Density of Ni6SiGe (P4/mmm) as a function of strain along [001] under uniaxial stress

This part of the data set records a search for the strain along [001] under uniaxial stress that brings the density of Ni6SiGe (P4/mmm) to 8.424 g/cm³, to within 0.005 g/cm³, using calculations with PBE in VASP. Runs can be carried out at -2, -1, 0, +1 and +2 % and at no other settings.

The initial run is made at 0 % and gives 8.455 g/cm³.

The result up to here was too high. Given that stretching a crystal usually lowers its density, the appropriate next setting was +1 %, and it gave 8.427 g/cm³. With this the search was complete, since the result is within the tolerance.